Search over pressure for TaS2 (R-3m). Goal: volume per atom 17.78 Å³ ± 0.09 Å³. Each run uses rev-vdW-DF2 in VASP. The available settings are limited to 0, 2, 4 and 6 GPa.

Starting at 0 GPa, the calculation gives 19.58 Å³. The result so far is too high, and pressure lowers the volume per atom. This points to 2 GPa, which gives 18.80 Å³.

A straight line through the last two runs reaches the target at about 4.6 GPa. The nearest available setting, 4 GPa, gives 18.25 Å³. The last two runs, joined by a straight line, put the target near 5.7 GPa. The run at 6 GPa, the closest setting available, gives 17.81 Å³. The result lies within tolerance. Total: four runs.